Among 16 crystals of space group C222 that contain oxygen, I search for a band gap of 3.415 eV within 0.200 eV, using PBE in VASP for one candidate after another. All structures come from an earlier relaxation with PBEsol. For all candidates, the mean atomic mass is known in advance:

```
candidate  mean atomic mass (u)
ZrSi2O6                   27.04
ZrGe3O8                   36.43
TiSi2O6                   22.23
TiGe2O6                   32.12
Si2SnO6                   30.10
Ge2CO6                    28.14
ZrTi3O8                   30.23
Zr2TiNbO8                 37.60
ZrHf2TiO8                 52.01
HfTi3O8                   37.51
HfSi2O6                   36.74
Si2CO6                    18.24
Zr2TiGeO8                 35.91
ZrHfNb2O8                 48.63
ZrHfMo2O8                 49.13
Hf2SnO6                   63.52
```

My choice was guided by earlier results for crystals of space group C222 that contain oxygen. In these, a higher mean atomic mass mostly comes with a smaller band gap.

Starting with ZrGe3O8, I obtain a band gap of 2.587 eV.

That is too low, so I take a crystal with a lower mean atomic mass next: ZrTi3O8, with 30.23 u. It gives 2.276 eV.

Contrary to the rule of thumb, ZrTi3O8 took the value further from the target. The mean atomic mass clearly does not decide everything, and I go on. To bring the value up, I pick TiSi2O6, with a lower mean atomic mass (22.23 u), and get 4.211 eV.

The last two results, joined by a straight line, suggest a mean atomic mass of about 25.52 u. I take ZrSi2O6 (27.04 u) as the nearest candidate left and get 5.103 eV.

The result for ZrSi2O6 moved away from the target, against the rule of thumb, so the mean atomic mass is not all that counts. I continue the search. Since the value is above the target, I choose Si2SnO6, whose mean atomic mass is higher at 30.10 u. Its result is 3.340 eV.

After five runs, Si2SnO6 reaches the target with 3.340 eV.